The elastic constant C33 across crystals that contain rhodium and the choice of a candidate

The aim of this numerical experiment is to find, among 9 crystals that contain rhodium, one whose elastic constant C33 is 358 GPa within 8 GPa. The elastic constant C33 is calculated with SevenNet-0 in SevenNet 0.13.0, one candidate at a time. Values of the formation energy from earlier calculations are available for all candidates and are listed below.

```
candidate          formation energy (eV/atom)
CoNiRh (P3m1)                          0.0765
NbRh6Mo (P-6m2)                       -0.3982
HfRhSi (P-62m)                        -1.0669
TiCo3Rh3W (P-4m2)                     -0.3119
Ni2RhMo (P3m1)                         0.0430
ThAlRh (P-62m)                        -0.9444
Al2RhRu (P4/mmm)                      -0.9302
AgRh2Ru (P3m1)                         0.2289
Mn3Al3Rh2 (P-6m2)                     -0.4097
```

For crystals that contain rhodium, earlier results indicate that a higher formation energy mostly comes with a higher elastic constant C33, so the next candidate is picked accordingly.

The first candidate is CoNiRh, for which the elastic constant C33 comes out as 403 GPa.

This is too high, so the next candidate should have a lower formation energy. We choose NbRh6Mo, whose formation energy is -0.3982 eV/atom, and obtain 360 GPa.

This crystal thus meets the target within the tolerance, which concludes the search after two runs.